Biaxial strain in the (10-10) plane required for a target mean nearest-neighbour distance in TaVMo2C4 (R3m)

The question here is at which biaxial strain in the (10-10) plane the mean nearest-neighbour distance of TaVMo2C4 (R3m) reaches 2.10 Å, within 0.01 Å. Calculations with PBE in VASP are used to answer it. Runs are possible at -4.5, -3, -1.5 and 0 % and at no other setting.

The first run, at 0 %, gives 2.15 Å.

So far the result is too high. It is known that stretching a crystal usually moves its atoms apart, and this points to -1.5 % as the next setting. That run gives 2.14 Å.

The direction was right, but the step was not large enough. A run further on, at -3 %, gives 2.12 Å.

Drawing a straight line through the last two results gives about -4.5 % for the target. The closest setting that can be run is -4.5 %. It gives 2.10 Å.

With this result inside the tolerance, the search for 2.10 Å is complete after four runs.

The following table gives each run in turn, in the same order as the calculations were done.

```
strain (%),mean nearest-neighbour distance (Å)
0,2.15
-1.5,2.14
-3,2.12
-4.5,2.10
```